The uniaxial strain along z required for SnSe2 (CdI2 type) to have a volume per atom of 23.43 Å³, within a tolerance of 0.02 Å³, is found through a series of PBEsol calculations in the unnamed code. Runs can be carried out at -3, -2.5, -2, -1.5, -1, 0, +0.5, +1, +1.5, +2 and +2.5 %, and at no other setting.

The first run, at 0 %, gives 23.86 Å³. Physical reasoning fixes the next step. The present value is too high, and stretching a crystal usually gives it more volume, so the search continues with -2.5 %, giving 23.27 Å³. A linear estimate from the last two results places the target near -1.82 %. The closest setting available, -2 %, yields 23.39 Å³. The target lies between the results at -2 % and 0 %, so the next run is made at -1 %, between them. It gives 23.62 Å³. With the target bracketed by -2 % and -1 %, the search continues at -1.5 %, where the result is 23.50 Å³. No available setting meets the target within the tolerance. The target of 23.43 Å³ lies between the results for the neighbouring settings -2 % and -1.5 %, but neither result is close enough. The nearest is -2 %, with 23.39 Å³, and a linear interpolation between the two reaches the target at about -1.82 %.